## Tuning the band gap of Mg2ZnO3 (P-3m1) by biaxial strain in the (0001) plane

We want the biaxial strain in the (0001) plane at which Mg2ZnO3 (P-3m1) has a band gap of 3.175 eV, to within 0.010 eV. The runs below use PBE in FLEUR MaX-R8.1. Before these calculations, all structures had been relaxed with PBEsol. Only the settings -2.4, -1.6, -0.8 and 0 % can be used here, so any value in between has to be judged from these runs.

Run 1 is at 0 % and yields 3.152 eV. Starting from an extreme setting, the first result was too low. Settings on that side are exhausted by definition, so we move inward to -0.8 %. The result there is 3.209 eV. Neither -0.8 % nor 0 % gives a result within the tolerance, although the target of 3.175 eV falls between them and no setting lies in between. The nearer one is 0 %, with 3.152 eV. Linear interpolation suggests the target would be reached at about -0.32 %.